# Mean nearest-neighbour distance of Al2Ga2SbN3 (Pm) as a function of biaxial strain in the (001) plane

The search determines the biaxial strain in the (001) plane at which the mean nearest-neighbour distance of Al2Ga2SbN3 (Pm) reaches 1.9929 Å to within 0.0009 Å, using PBEsol calculations in VASP. Values exist only at -2.25, -1.5, -0.75 and 0 %, with no intermediate settings.

At 0 % the result is 2.0062 Å. It is known that stretching a crystal usually moves its atoms apart. As the value obtained so far is too high, −0.75 % is chosen next and yields 1.9995 Å. A straight line through the last two runs reaches the target at about −1.49 %, and the nearest available setting, −1.5 %, gives 1.9933 Å. This is within the tolerance of the target, and the search ends.